The target is a volume per atom of 24.72 Å³ for Si2GeSn (P-4m2), with a tolerance of 0.02 Å³. We vary the biaxial strain in the (001) plane and calculate each setting with PET-OMat-S in UPET. We can run the calculation at -1.5, -1, -0.5 and 0 %, and at no other setting.

At 0 %, the first calculation gives 24.87 Å³. The result so far is too high, and stretching a crystal usually gives it more volume. On that basis the search continues with -0.5 %, which returns 24.72 Å³. This meets the target of 24.72 Å³ within the tolerance, so no further runs are needed.